## Screening crystals that contain selenium by density

Among 12 crystals that contain selenium, one with a density of 5.93 g/cm³ to within 0.20 g/cm³ is sought. Each candidate in turn is calculated with LDA in CP2K 2026.2. The mean atomic mass of each candidate is already known and is listed below.

| candidate | mean atomic mass (u) |
|---|---|
| Sc2Sb2Te3Se3 (Pm) | 95.31 |
| MgAl2Se2S2 (R-3m) | 42.90 |
| Pb4Se3S (Imma) | 137.22 |
| ZnHgSeS (P3m1) | 94.25 |
| TiTeSe (P3m1) | 84.81 |
| Zn6Te2Se3S (P3m1) | 76.37 |
| MoTeSe (P3m1) | 100.84 |
| MnSbSe2I (C2/m) | 92.31 |
| Ti2P4Se (P-6m2) | 42.66 |
| Sc2GeTe3Se (Imm2) | 89.19 |
| ZnPbTeSe (R3m) | 119.79 |
| GeSeS (P3m1) | 61.22 |

Earlier results for crystals that contain selenium show that those with a higher mean atomic mass mostly have a higher density. This relation guides the choice among the candidates. For ZnPbTeSe, the first candidate, the calculated density is 6.25 g/cm³. Too high a result calls for a lower mean atomic mass. The choice falls on MoTeSe, whose mean atomic mass is 100.84 u, and it gives 7.57 g/cm³. With MoTeSe, the value moved away from the target instead of toward it. Evidently the mean atomic mass is not the only factor, and the search goes on. Since the value is too high, Zn6Te2Se3S is chosen next for its lower mean atomic mass of 76.37 u. It yields 5.49 g/cm³. A straight line through the last two results puts the target at a mean atomic mass of about 81.55 u. Among the crystals left, TiTeSe comes nearest, with 84.81 u, and it gives 6.13 g/cm³. This crystal meets the target, and the search ends after four runs.